Of 15 crystals of space group P4/mmm, the aim was to identify one with a refractive index of 1.863, to within 0.040. The refractive index was obtained with PBE in VASP 6.6.1, candidate by candidate. For each candidate, the minimum direct gap from earlier calculations is collected in the table below.

| candidate | minimum direct gap (eV) |
|---|---|
| Li6BrClO2 | 4.6 |
| Li2ClF | 6.6 |
| Ba2TaGaO6 | 1.8 |
| NaLiCl2 | 5.4 |
| Ca2InAgO4 | 1.7 |
| Sr2InAgO4 | 1.6 |
| Ca6AsPCl6 | 1.8 |
| LiAgCl2 | 3.5 |
| CsNaTa2O6 | 2.2 |
| HfAl2GeO6 | 2.5 |
| LiMg6GaO8 | 2.9 |
| RbNaTa2O6 | 2.3 |
| Yb2SO | 2.1 |
| TaAlPb2O6 | 1.6 |
| MgZnO2 | 2.6 |

Earlier results for crystals of space group P4/mmm showed that those with a larger minimum direct gap mostly had a lower refractive index, and this guided the choice of candidates.

The search began with LiAgCl2, which gave 1.987. Since the result was too high, the next candidate was chosen with a larger minimum direct gap. This was Li6BrClO2 (4.6 eV), which gave 1.839. The search therefore ended with this crystal, which came within the tolerance of the target.